At what strain along [100] under uniaxial stress does the uniaxial stress of AlB3N4 (Pm) come to 3.89 GPa, within 0.80 GPa? The runs below, done with rev-vdW-DF2 in VASP 6.6.1, answer this. I should say that runs are possible at -2, -1, +1 and +2 % and at nothing in between.

At −1 %, the first calculation gave −3.96 GPa.

The value so far is too low. Since more stretching needs more tensile stress, the next setting belongs on the side that corrects this, so I tried +1 %, which gives 3.85 GPa.

This result is close enough to 3.89 GPa, so no further runs are needed. The search took two runs in total.